# Tuning the strain normal to the plane of NbW2Mo3 (C2/m) through the biaxial strain in the (001) plane

We want to find the biaxial strain in the (001) plane at which the strain normal to the plane of NbW2Mo3 (C2/m) reaches 1.325 %, within 0.100 %. To answer this, we run LDA calculations in Quantum ESPRESSO. Keep in mind that runs are possible at -1.6, -0.8, +0.8 and +1.6 % and at no other settings.

The first run, at +0.8 %, gives -0.639 %. The result is too low. Physics helps with the next choice here: a crystal that is stretched in a plane usually gets thinner across it. Following this, we move to -0.8 %, which gives 0.646 %. Fitting a straight line to the last two points, we expect the target at roughly -1.65 %. The closest available choice, -1.6 %, yields 1.301 %. Since this falls within the tolerance, the search ends after three runs.